At which pressure does the lattice parameter a of Sc2CdSnO6 (P-6m2) reach 3.534 Å, within 0.001 Å? I answered this with MACE-MPA-0 calculations in MACE. The only settings available for runs are 0, 3, 6 and 9 GPa.

Starting at 6 GPa, I get 3.522 Å. The result so far is too low. Since pressure usually shortens the lattice parameters, I moved to 0 GPa, which gives 3.545 Å. By a straight line through the two latest results the target lies at about 2.9 GPa. At 3 GPa, the closest available, I get 3.534 Å. That is within the tolerance, so the search ends here.

I have put every run from the steps above into the following table, in the order they were made.

| pressure (GPa) | a (Å) |
|---|---|
| 6 | 3.522 |
| 0 | 3.545 |
| 3 | 3.534 |